### Search for a target maximum atomic spin moment among films that contain manganese

Calculations with PBE in GPAW 26.7.0 are used to find, among 10 films that contain manganese, one whose maximum atomic spin moment equals 4.095 μB within 0.050 μB. One candidate is calculated at a time. Earlier calculations give the following values of mean nearest-neighbour distance for the candidates.

```
candidate          crystal structure                     film  mean nearest-neighbour distance (Å)
NbMnAs2(10-10)                 P-3m1                    6.2 Å                                 2.51
Mn3Pt5Re2Sb5(110)                  –  11 Å, Re at the surface                                 2.65
MnCrTe2(11-20)                   R3m                    4.4 Å                                 2.71
MnInNi2(110)                 Heusler                    6.4 Å                                 2.54
MnB(001)                        Pnma                    8.2 Å                                 1.94
MnZnPd2(110)                    Pmmm                    6.7 Å                                 2.64
MnBi(10-10)                NiAs type                    7.5 Å                                 2.78
Mn2BiSb(11-20)                 P-6m2                    6.3 Å                                 2.75
Mn2FeGe(100)                    Ama2                    8.3 Å                                 2.50
KMnP(100)                     P4/nmm                    5.7 Å                                 2.59
```

Earlier results for films that contain manganese show that those with a larger mean nearest-neighbour distance mostly have a larger maximum atomic spin moment. This guides the choice of the next candidate.

The first calculation, for MnB(001), yields 2.329 μB. Too low, so the search moves to a larger mean nearest-neighbour distance. MnZnPd2(110), with 2.64 Å, gives 3.947 μB. On a straight line through the last two points, the target corresponds to a mean nearest-neighbour distance of approximately 2.70 Å. The nearest remaining crystal, MnCrTe2(11-20) (2.71 Å), gives 4.097 μB. This value lies within the tolerance, which identifies the crystal sought. The search stops after three runs.